The mean nearest-neighbour distance of InAs (zinc blende) is to be brought to 2.560 Å, within 0.009 Å, by choice of the share of In replaced by Ga. Runs at several settings are calculated with PBE in GPAW. Only the settings 0, 25, 50, 75 and 100 % can be used for the runs.

First, 100 % is tried. This gives 2.497 Å. Too low a value was returned by the first run, made at an extreme setting. This left settings on a single side, of which 75 % was taken next. It gave 2.530 Å. The linear estimate from the last two runs is about 52 %. At 50 %, the closest setting available, 2.557 Å is obtained. 2.557 Å at 50 % is within the tolerance, so the target is met.